Question: which biaxial strain in the (001) plane gives MgZnCd2Te4 (Cm) an in-plane stress of −1.05 GPa, to within 0.10 GPa? Runs with UPET at the PET-OMAD-S level settle it. The possible settings are -2, -1, +1 and +2 %, and no others.

The first run, at +2 %, gives 1.02 GPa. So far the result is too high, and more stretching needs more tensile stress. The search therefore moves to +1 %, with 0.52 GPa. A linear estimate from the last two runs puts the target at about −2.1 %, so we run the closest setting, −2 %, and get −1.07 GPa. The result is within tolerance, which ends the search after three runs.